## Screening crystals of space group P6_3/mmc that contain gold by density

We search 15 crystals of space group P6_3/mmc that contain gold for a density of 9.6 g/cm³, within 0.3 g/cm³, calculating one candidate at a time with r2SCAN in the unnamed code. Below we list the mean atomic mass of the candidates, known beforehand.

| candidate | mean atomic mass (u) |
|---|---|
| Au | 197 |
| Ag3Au | 130 |
| LuAuO2 | 101 |
| SrAuAs | 120 |
| AlAuS2 | 72 |
| Al3Au | 69 |
| YGaAu | 119 |
| YAuO2 | 79 |
| LiAuGe | 92 |
| LiAuSe | 94 |
| InAuO2 | 86 |
| In3Au | 135 |
| RbAuTe2 | 134 |
| Au3Sn | 177 |
| AlAu2 | 140 |

Earlier results on crystals of space group P6_3/mmc that contain gold point to a trend: where the mean atomic mass is higher, the density is mostly higher. This trend guides the choice.

We start with Au, whose density comes out at 18.6 g/cm³. Too high. A lower mean atomic mass should help, so we try LuAuO2 (101 u) and get 10.7 g/cm³. The last two results, on a straight line, place the target at a mean atomic mass near 88 u. InAuO2 lies closest with 86 u and gives 9.7 g/cm³. This is the crystal we are looking for, so the search stops here.